## Target volume per atom among crystals of two elements

PBEsol+rVV10 calculations in VASP, one candidate at a time, seek a volume per atom of 28.63 Å³ (within 0.80 Å³) among 15 crystals of two elements.

The candidates, with their known mean atomic mass:

| candidate | structure | mean atomic mass (u) |
|---|---|---|
| GaF | zinc blende | 44.36 |
| CrBr2 | C2/m | 70.60 |
| Mg3Sb2 | P-3m1 | 63.29 |
| SnS | CsCl type | 75.38 |
| PbSe | rock salt | 143.09 |
| WO3 | P4/nmm | 57.96 |
| MgB2 | cubic Laves | 15.31 |
| Sc2C | antifluorite | 33.97 |
| CaCl2 | rutile | 36.99 |
| MnSn2 | I4/mcm | 97.45 |
| InPd | CsCl type | 110.62 |
| CaO | I4_1md | 28.04 |
| SnO2 | rutile | 50.24 |
| BN | zinc blende | 12.41 |
| TiSe2 | CdI2 type | 68.60 |

Among crystals of two elements, those with a higher mean atomic mass have mostly had a larger volume per atom in earlier results, and the choice of candidates follows this.

1. For BN, the first candidate, the volume per atom is 5.86 Å³.
2. The result is too low, so InPd follows, with a higher mean atomic mass of 110.62 u. It yields 17.04 Å³.
3. Since the value is too low, the search moves to a higher mean atomic mass: PbSe (143.09 u), giving 28.21 Å³.

With the result inside the tolerance of the target, this crystal is the one sought. The search took three runs.